Question: at which strain along [001] under uniaxial stress does the uniaxial stress of Ba2ZrTiO6 (P4/mmm) reach −1.410 GPa, within 0.300 GPa? Calculations with rigid-ion Morse in LAMMPS are used to find out. Calculations are limited to -1, -0.5, +0.5 and +1 %.

The first setting tried is −1 %, which gives −2.633 GPa.
Current value too low. As more stretching needs more tensile stress, +0.5 % is the setting to try now. It gives 1.217 GPa.
On a linear estimate the target lies at about −0.52 %. The closest setting that can be run is −0.5 %: −1.281 GPa.
Close enough to −1.410 GPa. Stopped after three runs.